Which of 16 crystals of space group P-3m1 has a density of 3.170 g/cm³, within 0.300 g/cm³? Candidates are run in turn with PBE in VASP 6.6.1.

The known mean atomic mass of each candidate is listed below.

| candidate | mean atomic mass (u) |
|---|---|
| Pt2Se3 | 125 |
| AlPd4 | 91 |
| ZnBe2Te2O | 59 |
| MgS | 28 |
| BaMg2H3 | 31 |
| TiHg3Sb2 | 149 |
| SrAl3O2 | 33 |
| CaMg2Bi2 | 101 |
| Nb2Cl3 | 58 |
| Mg2C3 | 17 |
| Cs | 133 |
| HfSi2N2 | 53 |
| KNb2W2 | 119 |
| Ti2NbB3 | 37 |
| W5C | 155 |
| Al3WO2 | 49 |

Among crystals of space group P-3m1, a higher mean atomic mass has mostly gone with a higher density in earlier results, and the search uses this to choose the next candidate.

The first candidate is SrAl3O2. Its density comes out as 3.988 g/cm³. The result is too high. MgS, with a lower mean atomic mass (28 u), follows and gives 2.561 g/cm³. Below target. The next candidate, BaMg2H3, has a higher mean atomic mass of 31 u and returns 3.306 g/cm³. The search ends here with this crystal. Total: three runs.